Among 11 crystals of space group P3m1, we look for one with a band gap of 1.71 eV, within 0.06 eV. The band gap is calculated with LDA in ABINIT 10.8.3 for one candidate after another. The atomic positions and cell shapes come from an earlier relaxation with PBEsol.

For every candidate the mean atomic mass is known beforehand, and we list it below.

| candidate | mean atomic mass (u) |
|---|---|
| MgCdTeSe | 86 |
| Si5GeC6 | 24 |
| Zn2SeS | 60 |
| Ga2AsP | 61 |
| Hg2SeS | 128 |
| Cd2SeS | 84 |
| MgZnSeS | 50 |
| SiSn2C | 69 |
| NbMoCN | 54 |
| In2AsP | 84 |
| SiSn2Pb | 118 |

We let earlier results for crystals of space group P3m1 guide the choice. In those, a higher mean atomic mass mostly came with a smaller band gap.

The first candidate is MgCdTeSe, and its band gap comes out as 0.64 eV.

We fall short of the target, so the next candidate is MgZnSeS, with a lower mean atomic mass of 50 u. Its result is 1.51 eV.

This is too low, so we turn to a crystal with a lower mean atomic mass: Si5GeC6, whose mean atomic mass is 24 u. It gives 1.68 eV.

This crystal meets the requirement, which completes the search.